Exercise: finding a target mean nearest-neighbour distance among crystals that contain yttrium

Using SevenNet with SevenNet-l3i5, we calculate the mean nearest-neighbour distance of 10 crystals that contain yttrium, one at a time, looking for a value of 1.850 Å within 0.030 Å. The table below lists the mean atomic mass of each candidate, which is already known.

```
candidate	structure	mean atomic mass (u)
YCd4PO4	P4/mmm	63.4
YGaSn	P-62m	92.4
YNiRh4	Cmmm	93.2
Y2GaN3	P3m1	48.3
YAl6InO12	P1	27.9
Y2ScAl2N5	R3m	34.7
Y2ScInN4	C2/m	49.2
YAl3O6	C2/m	26.6
YScN2	P4/mmm	40.5
La2YScO6	Pm	50.8
```

Among crystals that contain yttrium, a higher mean atomic mass has mostly gone with a larger mean nearest-neighbour distance in earlier results. This helps us decide which candidate to try.

1. Our first candidate, YScN2, gives 2.365 Å.
2. To bring the value down, we pick a crystal with a lower mean atomic mass: YAl3O6, at 26.6 u. This gives 1.846 Å.

The target of 1.850 Å is met within the tolerance, so this is the crystal we wanted.